The biaxial strain in the (001) plane at which MnTl2GeTe4 (I-42m) attains a strain normal to the plane of -0.96 %, within 0.20 %, is sought through calculations with PBEsol in GPAW. The runs are restricted to -2.4, -1.2, +1.2 and +2.4 %.

Initially, at -2.4 %, the value is 1.74 %. With the current value too high, the search moves to -1.2 %, because a crystal that is stretched in a plane usually gets thinner across it. This setting gives 0.82 %. A linear estimate places the target at about +1.1 %. The run at the nearest setting, +1.2 %, yields -0.88 %. The target of -0.96 % is thus met within the tolerance.